Searching crystals of two elements for a target density

Which of 15 crystals of two elements has a density of 4.5 g/cm³, within 0.2 g/cm³? You calculate the density for one candidate at a time with rev-vdW-DF2 in VASP. The table gives the mean atomic mass, already known, for every candidate.

```
candidate  structure  mean atomic mass (u)
CrSe2           Pa-3                 69.98
MnCl2       fluorite                 41.95
CoI2            R-3m                104.24
VCo        CsCl type                 54.94
CuS         P6_3/mmc                 47.80
ScAs       rock salt                 59.94
GeSe        wurtzite                 75.80
ZrO2            R-3m                 41.07
FeTe2      CdI2 type                103.68
SnC         wurtzite                 65.36
SnC            P-6m2                 65.36
HCl             I4mm                 18.23
CuCl2           C2/m                 44.82
SiS2          P2_1/c                 30.74
Ni2Pt         I4/mmm                104.16
```

For crystals of two elements, previous calculations show that mean atomic mass and density mostly rise together. A higher mean atomic mass thus points to a higher density, and we choose accordingly.

The first candidate is FeTe2, and its density comes out as 7.5 g/cm³. To bring the value down, you take GeSe, with a lower mean atomic mass (75.80 u), and obtain 4.4 g/cm³. That matches the target of 4.5 g/cm³, and the search ends after two runs.